### Finding the pressure that gives HgSiO3 (C2/m) the wanted minimum direct gap

Target for HgSiO3 (C2/m): a minimum direct gap of 0.519 eV, within 0.009 eV. I change the pressure and calculate each setting with PBEsol in VASP 6.6.1. Before these runs, the structures were relaxed with PBE. The settings open to me are 0, 2, 4 and 6 GPa, and nothing else.

Starting at 0 GPa, I get 0.451 eV. My starting point was already at the end of the range, and the result there was too low. That leaves only one direction to go, so the next run was 4 GPa, which gave 0.543 eV. The results at 0 GPa and 4 GPa bracket the target. I ran 2 GPa between them and got 0.500 eV. I found no setting that works. Between the adjacent settings 2 GPa and 4 GPa the result passes through 0.519 eV, but neither run is within tolerance. The nearer one is 2 GPa at 0.500 eV. Drawing a straight line between the two results, I would expect the target at roughly 2.9 GPa.